For Ta3Si3C5 (Cm) we seek the share of Si replaced by Al that brings its formation energy to 0.101 eV/atom, allowing a tolerance of 0.004 eV/atom. The calculations are run with RPBE in SIESTA. Only the settings 0, 33.3, 66.7 and 100 % can be computed. Intermediate values are not available.

At 33.3 % the calculation gives 0.090 eV/atom. Since the result is too low and its trend is not yet known, a second calculation is carried out at 100 %, giving −0.150 eV/atom.

The last step went the wrong way, so the next run is on the other side, at 0 %. It gives 0.110 eV/atom. The neighbouring settings 0 % and 33.3 % give results on either side of the target of 0.101 eV/atom, and neither is within the tolerance. Of the two, 0 % comes closer, with 0.110 eV/atom. If the result varied linearly between them, the target would be reached at about 15 %.